Finding the strain along [001] under uniaxial stress at which GaN (zinc blende) reached the band gap we wanted

We used FLEUR with LDA to work out which strain along [001] under uniaxial stress gave GaN (zinc blende) a band gap of 1.456 eV, allowing 0.005 eV either way. All the crystal structures had been relaxed beforehand with PBE, and those were the structures the calculations used. Only the settings 0, +0.75, +1.5 and +2.25 % are admissible for the calculations.

We started at 0 % and got 1.553 eV. That first run, at the outermost setting, gave a value that was too high. Nothing lay past it, so we went the other way to +0.75 %, and the result was 1.521 eV.

From the last two runs, a linear estimate gave about +2.27 %. We could not run exactly there, so we took +2.25 % and got 1.453 eV. That was within the tolerance, so we stopped there.

The table below lists every run described above, in the order they were made.

| strain (%) | band gap (eV) |
|---|---|
| 0 | 1.553 |
| 0.75 | 1.521 |
| 2.25 | 1.453 |